## Volume per atom of CdTe (zinc blende) as a function of share of Cd replaced by Mg

At which share of Cd replaced by Mg does CdTe (zinc blende) have a volume per atom of 34.9 Å³, within 0.1 Å³? To be answered by r2SCAN calculations in VASP 6.6.1. Runs are available only at 0, 25, 50, 75 and 100 %.

First run at 100 % gives 33.7 Å³. Result of the first run is below the target. That run already sat at the limit of the range, so the search can only move one way. 75 % gives 34.1 Å³. A line through the last two results gives about 25 %. Nearest setting is 25 %, result 34.9 Å³. That meets the tolerance. No further runs needed.